The task was to find the pressure that brought the lattice parameter c of FeNi5 (P-3m1) to 12.10 Å, within 0.01 Å. Each run was a PBE calculation done in VASP. We could only run calculations at 0, 2, 4, 6 and 8 GPa, so we limited the search to these settings.

We started at 0 GPa and got 12.26 Å. At this point the value was too high. We knew that pressure usually shortens the lattice parameters, so we chose 2 GPa as the next setting, on the side that this pointed to. It gave 12.22 Å. Using a linear estimate from the last two runs, we expected the target at about 8.0 GPa. The run at 8 GPa, the nearest available setting, gave 12.10 Å. That was close enough, and the search ended here.